# Searching among germanium-doped crystals for a chosen substitution energy

The aim of this search is to find which of 15 germanium-doped crystals has a substitution energy of 1.504 eV, within 0.200 eV. The substitution energy is calculated with r2SCAN+D3(BJ) in the unnamed code for one candidate at a time.

The following table collects the change in volume per atom of every candidate, taken from earlier calculations.

```
candidate   crystal structure                      defect  change in volume (%)
CdSiP2                  I-42d  Ge-doped, cell of 32 atoms                 0.685
In3Te4                   R-3m  Ge-doped, cell of 28 atoms                −0.613
GaCd2AgTe4              I-42m  Ge-doped, cell of 32 atoms                 0.862
AlInO3               P6_3/mmc  Ge-doped, cell of 30 atoms                 2.099
Bi4Se3                   R-3m  Ge-doped, cell of 28 atoms                −1.511
CdCu2SiS4              Pmn2_1  Ge-doped, cell of 32 atoms                 0.885
SiC                    P6_3mc  Ge-doped, cell of 48 atoms                 3.493
ZnS                    P6_3mc  Ge-doped, cell of 48 atoms                 0.739
Sb2S3                    Pnma  Ge-doped, cell of 40 atoms                −0.235
Mg2InSbN4              Pmn2_1  Ge-doped, cell of 32 atoms                −1.488
AlIn3N4                    Pm  Ge-doped, cell of 32 atoms                 1.004
AlP                 NiAs type  Ge-doped, cell of 72 atoms                 0.313
GaBiTeO6                 P312  Ge-doped, cell of 54 atoms                 0.704
GaIn2Se3                   P1  Ge-doped, cell of 36 atoms                 0.324
BaSi2                  P4_332  Ge-doped, cell of 48 atoms                 0.238
```

Among germanium-doped crystals, earlier results show that those with a larger change in volume per atom mostly also have a higher substitution energy. This trend guided the choice of candidates.

Starting with Ge-doped BaSi2, the calculated substitution energy is −0.190 eV. Since the result lies below the target, the next candidate should have a larger change in volume per atom. This is Ge-doped AlIn3N4, with 1.004 %, and its calculation gives 3.052 eV. By a linear estimate from the last two runs, the target lies at a change in volume per atom of about 0.638 %. The calculation for the nearest remaining candidate, Ge-doped CdSiP2 with 0.685 %, gives 0.508 eV. A straight line through the last two results puts the target at a change in volume per atom of about 0.810 %. Of the remaining candidates, Ge-doped GaCd2AgTe4 comes nearest, with 0.862 %, and it gives 1.548 eV. This crystal is therefore the one that was sought, found after four runs.